Among 12 crystals that contain zinc, we look for a minimum direct gap of 4.4 eV, within 0.1 eV. Calculations with WC in FLEUR MaX-R8.1 handle one candidate at a time. The atomic positions and cells come from an earlier relaxation with PBE. The mean atomic mass of each candidate is known in advance, as the table shows:

```
candidate  structure  mean atomic mass (u)
Mg2ZnO3         C2/m                 27.00
Mg2ZnO3         Immm                 27.00
CdZnS2         P-4m2                 60.48
ZnO        rock salt                 40.69
MgZnO2          Pmmn                 30.42
Zn3Se2S         Imm2                 64.36
LiZnF3          Cmcm                 25.86
Zn2TeSe        P-4m2                 84.33
InGaZnO4         R3m                 44.85
ZnAl2O4       spinel                 26.19
MgZnO2          P3m1                 30.42
Zn4CdS5          R3m                 53.42
```

The choice of candidates draws on a trend seen in crystals that contain zinc. There, a higher mean atomic mass mostly goes with a smaller minimum direct gap. The first calculation is for MgZnO2 (Pmmn). It yields 2.0 eV. This is below the target. A candidate with a lower mean atomic mass should help, and LiZnF3 has one, at 25.86 u. Its result is 4.4 eV. That makes this crystal the answer. It took two runs to find it.